Search over biaxial strain in the (001) plane for the minimum direct gap of Mg3Sc2Al3InO12 (Cm)

At which biaxial strain in the (001) plane does Mg3Sc2Al3InO12 (Cm) have a minimum direct gap of 4.44 eV? Tolerance 0.01 eV. Runs use r2SCAN in VASP. We can compute at 0, +0.5, +1 and +1.5 % and at no other settings.

Started at +1 %. Result: 4.35 eV.

Value too low so far. Direction unknown, so tried +1.5 %. Got 4.30 eV.

By a straight line through the last two points, the target lies at about +0.10 %. The run at 0 %, the closest setting available, gives 4.45 eV.

Result at 0 % is 4.45 eV. That meets 4.44 eV. Stopping here.